Goal: an ionisation energy of 5.00 eV, within 0.08 eV, among 13 films with (11-20) faces. Candidates are run singly with PBEsol in GPAW.

The band gap of each candidate is known from earlier calculations and is listed below.

```
candidate	crystal structure	film	band gap (eV)
Al2CS(11-20)	R3m	5.2 Å	0.000
K4TeSe(11-20)	R-3m	8.3 Å	1.732
Zn2SeS(11-20)	P3m1	7.8 Å	2.421
HgCdTe2(11-20)	R3m	4.6 Å	1.620
Zn2Hg2SeS3(11-20)	–	8 Å, Se at the surface	1.407
AgSbTe2(11-20)	R-3m	4.3 Å	0.637
SrZnCdAs2(11-20)	P3m1	8.6 Å	0.571
AlInAs2(11-20)	P3m1	16.6 Å	0.970
NaNbO3(11-20)	R3c	11.0 Å	2.521
ScAl2InN4(11-20)	P3m1	5.0 Å	1.072
Mg2AsI(11-20)	R3m	11.0 Å	1.208
GaInSbP(11-20)	P3m1	6.3 Å	0.265
In2TeC(11-20)	R3m	7.9 Å	0.692
```

For films with (11-20) faces, earlier results link a larger band gap to a higher ionisation energy in most cases. This trend guides which candidate comes next.

Candidate one, Zn2Hg2SeS3(11-20), yields 5.74 eV. The value is too high. In2TeC(11-20), whose band gap is smaller at 0.692 eV, gives 4.88 eV. AlInAs2(11-20) follows, chosen for its larger band gap of 0.970 eV. Result: 4.98 eV. The result lies within the tolerance, so the search stops at this crystal.